We determine, with PBE in the unnamed plane-wave code, the shear strain ε_xy at which MgO (rock salt) attains an energy above the undeformed crystal of 3.6 meV/atom to within 0.3 meV/atom. Calculations are available only at +0.29, +0.57, +0.86, +1.14, +1.43, +1.71 and +2 %.

Starting at +0.29 % gives 0.2 meV/atom.
The current value is too low, and the energy rises as the crystal is deformed further. The search therefore moves to +1.14 %, with 2.2 meV/atom.
Moving further in the same direction, to +1.43 %, yields 3.5 meV/atom.
This is within tolerance, and the search ends.

The complete sequence of runs is given in the following table.

```
strain (%),energy above the undeformed crystal (meV/atom)
0.29,0.2
1.14,2.2
1.43,3.5
```